For Sr2SnO4 (I4/mmm), a band gap of 4.056 eV is wanted, within 0.020 eV. The biaxial strain in the (001) plane that gives it is found from HSE06@PBE calculations in GPAW 26.7.0. A separate method, PBE, was used earlier to relax the structures. Only the settings -1.5, -0.75, 0, +0.75 and +1.5 % are available for runs.

At -0.75 %, a first value of 4.237 eV is obtained. This result is too high. To find the direction, a second run is needed. At 0 %, it gives 4.146 eV. By a linear estimate, about +0.74 % is needed. This is rounded to +0.75 %. There, 4.059 eV is obtained. The tolerance is met, so no further runs are needed.